# Which of the crystals of three elements has the required band gap

Which of 12 crystals of three elements has a band gap of 4.6 eV, within 0.1 eV? To answer this, we calculate the band gap of one candidate after another with HSE06@PBE in GPAW 26.7.0. The geometries were not optimized anew: they had been relaxed beforehand with PBEsol. For all candidates, the mean atomic mass is known in advance. The values are as follows.

| candidate | structure | mean atomic mass (u) |
|---|---|---|
| SnC2O6 | C2 | 26.53 |
| LiSbS2 | R-3m | 48.21 |
| PbSnS2 | R-3m | 97.51 |
| MoSnO5 | Pm | 42.09 |
| K4BeP2 | R-3m | 32.48 |
| Ta3SbO10 | Pm | 58.90 |
| Pt4TeS3 | I-42m | 125.51 |
| MgZnF4 | I4_1md | 27.61 |
| Ge3SnSe8 | P-4 | 80.70 |
| Ca3SbN | Pm-3m | 51.20 |
| MgCdS2 | P-4m2 | 50.21 |
| SnSiO4 | I4_1md | 35.13 |

Among crystals of three elements, a higher mean atomic mass has mostly gone together with a smaller band gap in earlier results. We use this tendency to choose among the candidates.

1. The first candidate is K4BeP2. Its band gap comes out as 1.9 eV.
2. This is too low, so a crystal with a lower mean atomic mass is taken next: SnC2O6, with a mean atomic mass of 26.53 u. It gives 4.6 eV.

This meets the requirement, and the search is complete after two runs.